Among 14 crystals that contain iron, we seek one whose volume per atom is 8.89 Å³, to within 0.50 Å³. Runs in the unnamed plane-wave code with r2SCAN give the volume per atom candidate by candidate.

The table gives the known mean atomic mass of each candidate.

```
candidate               mean atomic mass (u)
Mn2FeCo2Ni2Cu (P4mm)                   58.06
Cr2FeO4 (spinel)                       31.98
AlFeCo2 (Heusler)                      50.17
FeBO3 (R-3c)                           22.93
Ba2Fe2Se2Cl2O (I4/mmm)                 70.13
Ba2Fe2Se2Br2O (I4/mmm)                 80.01
Cr2FeCoO6 (R3)                         31.48
Ti2Fe4SnC (P4/mmm)                     56.23
InFeAsN (P3m1)                         64.90
Fe3CoNi4Pd4 (Pmm2)                     73.91
AlFe (CsCl type)                       41.41
Fe3Mo3Sn2 (P-6m2)                      86.60
Fe3Cu3Sb2 (P-4m2)                      75.21
FeGe (P2_13)                           64.24
```

The choice follows a trend seen in earlier results for crystals that contain iron. Those with a higher mean atomic mass mostly have a larger volume per atom.

The first candidate is Mn2FeCo2Ni2Cu, with a volume per atom of 11.63 Å³. The result exceeds the target. We move to a lower mean atomic mass and pick AlFe (41.41 u), which gives 11.58 Å³. That is too high, so the next candidate has a lower mean atomic mass: Cr2FeCoO6, at 31.48 u. It gives 9.53 Å³. The value is too high. Next comes FeBO3, with a lower mean atomic mass of 22.93 u, and it gives 9.04 Å³. This crystal meets the target of 8.89 Å³. The search ends after four runs.